# Which of the crystals of space group P3m1 has the required mean nearest-neighbour distance

We seek, among 10 crystals of space group P3m1, a crystal whose mean nearest-neighbour distance is 2.923 Å to within 0.040 Å. Each candidate is calculated in turn using rev-vdW-DF2 in VASP 6.6.1.

Known values of the mean atomic mass for the candidates are as follows.

| candidate | mean atomic mass (u) |
|---|---|
| PtMoTe2Se2 | 117.36 |
| Al4In2SbN5 | 44.11 |
| BaSnCO | 71.01 |
| HfSnTe4 | 134.60 |
| Al3In3Sb2N4 | 60.41 |
| V2Si3Sn2C3 | 45.96 |
| Ge2SnPbTe5 | 123.24 |
| TaSi2C3 | 45.53 |
| TaMoTe2SeS | 107.19 |
| GaBSbN | 54.08 |

The choice is guided by a trend seen in earlier results for crystals of space group P3m1: a higher mean atomic mass mostly comes with a larger mean nearest-neighbour distance. The first run concerns Al4In2SbN5 and gives 2.026 Å. This is too low, so a crystal with a higher mean atomic mass is tried next: HfSnTe4, whose mean atomic mass is 134.60 u. It gives 2.928 Å. This crystal is the one sought, and the search ends.